Using PBEsol in Quantum ESPRESSO 7.5, I search for the share of S replaced by O at which the transverse speed of sound of CaS (rock salt) equals 4.527 km/s, within 0.040 km/s. For this question, I am limited to 0, 25, 50, 75 and 100 %.

I start with a run at 0 % and obtain 3.963 km/s. Since I began at an extreme setting and the value was too low, every remaining candidate lies on one side of it. I therefore move to 50 % and obtain 4.290 km/s.

A straight line through the last two runs reaches the target at about 86 %. The nearest setting available is 75 %, which gives 4.523 km/s. The result is close enough to the target, so I end the search after three runs.